Finding the biaxial strain in the (001) plane that gives Ba2TiSnO6 (P4/mmm) the wanted minimum direct gap

The question was which biaxial strain in the (001) plane brings the minimum direct gap of Ba2TiSnO6 (P4/mmm) to 3.91 eV, give or take 0.02 eV. I answered it with HSE06 runs in VASP. The structures were relaxed with PBE before these calculations. We can only run it at -1.5, -0.75, 0, +0.75 and +1.5 %.

First I tried 0 %. The result was 4.00 eV. That is too high. One run doesn't tell which way to go, so I ran a second one at +0.75 %. It gave 3.91 eV. This lies within the tolerance of the target. The search took two runs.